A target mean nearest-neighbour distance among crystals of space group P1

The search covers 10 crystals of space group P1 and looks for a mean nearest-neighbour distance of 2.5824 Å, allowing 0.0200 Å. Candidates are calculated singly with r2SCAN, using VASP. Already known for every candidate, the mean atomic mass is given in the following table.

```
candidate       mean atomic mass (u)
MgZn3Cd2O6                      45.1
Al4Cu4Te3SeS4                   59.5
Al2CuAgTe4                      92.0
Mg3Zn2Cd5Se4S6                  63.7
Cu2HgPbSeS3                     88.8
Ga4In2SbAs3P2                   76.4
Si5C7                           18.7
Zn4SiGeSn2N8                    44.5
Ga4In2Sb3AsP2                   84.2
Al2In2SbAs2P                    73.3
```

Among crystals of space group P1, earlier results show that those with a higher mean atomic mass mostly have a larger mean nearest-neighbour distance. This guides the choice of the next candidate.

1. Beginning with Cu2HgPbSeS3, the workflow obtains a mean nearest-neighbour distance of 2.3749 Å.
2. The result falls short of the target, so the search moves to Al2CuAgTe4, whose mean atomic mass of 92.0 u is higher. It gives 2.5921 Å.

With this value the crystal meets the requirement, and no further candidates need to be calculated.